The question is this. At which share of Al replaced by Ga does the formation energy of SrAl4 (I4/mmm) reach −0.2778 eV/atom, within 0.0090 eV/atom? Calculations with PET-OMat-S in UPET will answer it. Only the settings 0, 25, 50, 75 and 100 % can be computed. Values between them are not available.

We begin at 50 %. The result is −0.3690 eV/atom.

The value is below the target. The direction to move is not yet known, so we try 0 %. The result is −0.2341 eV/atom.

On a linear estimate, the target lies at about 16 %. The nearest setting we can use is 25 %. There the value is −0.2727 eV/atom.

The target of −0.2778 eV/atom is thus met. The search required three runs.